We want the biaxial strain in the (0001) plane at which InGaZnO4 (R3m) has a mean nearest-neighbour distance of 1.976 Å, within 0.001 Å. To find it, runs are made with r2SCAN in VASP. Calculations can be run only at the following settings: -3, -2, -1 and 0 %.

A first calculation at 0 % yields 1.986 Å. The current value is too high. It is known that stretching a crystal usually moves its atoms apart, so the appropriate next step is -2 %, for which the value is 1.976 Å. This is within the tolerance of the target, and the search is complete.